# Search over pressure for a target mean nearest-neighbour distance in ZnTe (zinc blende)

The target is a mean nearest-neighbour distance of 2.60 Å for ZnTe (zinc blende), with a tolerance of 0.01 Å. We vary the pressure and compute each setting with PBEsol in VASP 6.6.1. We restrict the calculations to the settings 0, 1.5, 3 and 4.5 GPa, since the setup admits no others.

At 0 GPa, the first calculation yields 2.63 Å.

The current value is too high. Since pressure usually brings the atoms closer together, the search moves to 1.5 GPa, which gives 2.60 Å.

The value falls within the tolerance. We stop the search.